Take Zn2SiO4 (I-42d). Which biaxial strain in the (001) plane gives it a band gap of 4.80 eV, to within 0.01 eV? We'll find out by running mBJ in VASP. The geometries here were relaxed with r2SCAN first. These calculations used them as they were. The choices are -1.5, -0.75, 0, +0.75 and +1.5 %. Those are the only settings we can run.

At 0 %, the result is 4.86 eV. That's our starting point. The value is too high. To see which way it moves, we need a second run. At -0.75 % it's 4.88 eV.

A linear estimate from the last two runs says about +2.25 %. Closest available is +1.5 %. It gives 4.80 eV. That is inside the tolerance. We end the search after three runs.

Here are all the runs, in the order we made them.

| strain (%) | band gap (eV) |
|---|---|
| 0 | 4.86 |
| -0.75 | 4.88 |
| 1.5 | 4.80 |